**Selecting a crystal by longitudinal speed of sound among crystals of space group Pm-3m**

Target: a longitudinal speed of sound of 4.1 km/s within 0.1 km/s. Candidates: 9 crystals of space group Pm-3m. Calculations: MACE-MPA-0, MACE, one at a time. The table gives the known mean atomic mass of each candidate.

```
candidate,mean atomic mass (u)
AlFe3C,41.31
Y3AlO,61.94
Hf3CrN4,80.44
Ti3SnC,54.86
TiIn3N4,56.04
La3InO,109.51
Ge,72.63
CaB6,14.99
Ca4Se3O,51.65
```

Trend for crystals of space group Pm-3m from earlier results: higher mean atomic mass, mostly lower longitudinal speed of sound. The candidates are chosen accordingly.

Starting with Y3AlO, the longitudinal speed of sound comes out as 5.5 km/s. The result exceeds the target. Next: Hf3CrN4, whose mean atomic mass is higher (80.44 u). Result: 5.7 km/s. Result for Hf3CrN4: further from the target, against expectation from mean atomic mass. The search continues nonetheless. Since the last result is too high, the next candidate has a higher mean atomic mass: La3InO, at 109.51 u, giving 4.1 km/s. This crystal is the one sought, and the search ends.